Zr2NiPtSi4 (Pm) with the biaxial strain in the (100) plane varied to match a required density

Using PET-OMat-S in UPET, we searched for the biaxial strain in the (100) plane at which the density of Zr2NiPtSi4 (Pm) equalled 7.00 g/cm³ within 0.01 g/cm³. Only -1.5, 0, +1.5 and +3 % were open to calculation, so the answer had to be chosen from among these values.

The first run, at +3 %, gave 6.89 g/cm³.

At this stage the value was too low. It is known that stretching a crystal usually lowers its density. The search therefore continued with +1.5 %, and the result was 7.00 g/cm³.

This was within the tolerance of the target, and the search ended after two runs.